Calculations with PBEsol in GPAW are used to find a suitable pressure for CrN (I4/mmm). The target is a lattice parameter a of 2.870 Å. The tolerance is 0.002 Å. Calculations are restricted to the settings 0, 2.5, 5 and 10 GPa.

Run one uses 0 GPa. It yields 2.887 Å. The value so far is too high. Since pressure usually shortens the lattice parameters, the next setting is taken from the side this points to. That setting is 5 GPa. It gives 2.870 Å. This value lies within the tolerance. The search is complete after two runs.